## Finding the biaxial strain in the (001) plane that gives HfSi3Ge2N8 (C2) a chosen band gap

We seek the biaxial strain in the (001) plane at which HfSi3Ge2N8 (C2) has a band gap of 2.383 eV, to within 0.020 eV, and we use r2SCAN in VASP 6.6.1 to find it. We can run the calculation only at -3, -2, -1 and 0 %.

The search opens with a run at -1 %. It yields 2.436 eV.
Too high a value and only one run leave the direction open. A second calculation at 0 % returns 2.533 eV.
A straight line through the last two runs reaches the target at about -1.5 %. The nearest available setting is -2 %, and it gives 2.332 eV.
Both -2 % and -1 %, two adjacent settings, miss the tolerance, although their results enclose the target 2.383 eV. The best available choice is -2 %, with 2.332 eV. Linear interpolation between the two results gives about -1.5 % as the point where the target lies.